Our aim is an in-plane stress of 3.24 GPa for GaMoAs (I4mm), within 0.60 GPa, by choosing the biaxial strain in the (110) plane. We find the right setting through PET-OMAD-S calculations done with UPET. Only the following settings can be computed: -1.6, -0.8, +0.8 and +1.6 %.

The first run, at +1.6 %, gives 5.57 GPa. We know that more stretching needs more tensile stress. With the current value too high, this points to -0.8 % as the next setting, and the run there gives -3.36 GPa. A linear estimate from the last two runs points to about +0.97 %. The nearest setting we can use is +0.8 %, and it gives 2.92 GPa. With this, the target of 3.24 GPa is met within the tolerance, and we stop.